## Crystals of space group P-6m2: selection by mean nearest-neighbour distance

Among 12 crystals of space group P-6m2, one is sought whose mean nearest-neighbour distance lies within 0.020 Å of 2.622 Å. The mean nearest-neighbour distance is obtained candidate by candidate from PBE+D3(BJ) calculations in GPAW 26.7.0.

The mean atomic mass of each candidate is already known and is listed below.

```
candidate  mean atomic mass (u)
NbV3Se4S4                    57
TaSnS4                       71
SiC3                         16
VMoSe2S2                     61
WMo2SnSe8                    94
HfWSe4                      113
GaAuTe2                     130
TaAlSe4                      87
WMoP2I2                      99
HfTeSe                      128
NbSbP2Cl2                    58
AlB3Sb4                      68
```

For crystals of space group P-6m2, earlier calculations indicate that the mean nearest-neighbour distance is mostly larger where the mean atomic mass is higher. The selection of candidates follows this trend. TaSnS4 is taken first. Its mean nearest-neighbour distance is 2.535 Å. The value lies below the target, so TaAlSe4, whose mean atomic mass of 87 u is higher, is calculated next, giving 2.575 Å. The result falls short of the target. The next candidate is therefore WMo2SnSe8, whose mean atomic mass is higher at 94 u, and it yields 2.596 Å. Linear estimation from the last two results points to a mean atomic mass near 103 u. WMoP2I2, whose mean atomic mass is 99 u, is the closest left, and it gives 2.616 Å. With the target of 2.622 Å met within the tolerance, the search ends here, after four runs, with this crystal.